### Searching crystals of three elements for a wanted minimum direct gap

Using SIESTA 5.4.2 with PBEsol, we calculate the minimum direct gap of 9 crystals of three elements one at a time until one comes within 0.070 eV of 0.785 eV. We used crystal structures relaxed earlier with r2SCAN.

For guidance, the table below gives the known mean atomic mass of every candidate.

| candidate | structure | mean atomic mass (u) |
|---|---|---|
| Sc3Al2N5 | C2/m | 25.9 |
| ZnPt3O6 | Cmmm | 74.7 |
| ZnPbO2 | P2_1/m | 76.1 |
| AlGa7N8 | Cm | 39.2 |
| MgMoN2 | P6_3/mmc | 37.1 |
| MgZn4O5 | I4/mmm | 36.6 |
| Sc5Al3N8 | P-6m2 | 26.1 |
| GaAl3N4 | Cm | 25.8 |
| Zr3HfS8 | P-4m2 | 59.1 |

The choice is guided by earlier results for crystals of three elements: those whose mean atomic mass is higher mostly have a minimum direct gap that is smaller. First up is AlGa7N8, which gives 2.178 eV. That is too high, so we turn to a crystal with a higher mean atomic mass: ZnPt3O6, whose mean atomic mass is 74.7 u. It gives 0.266 eV. A linear estimate through the two most recent results gives a mean atomic mass of about 65.1 u. Of the candidates still available, Zr3HfS8 lies nearest at 59.1 u, and its result is 0.737 eV. It therefore matches the target of 0.785 eV, and the search is complete.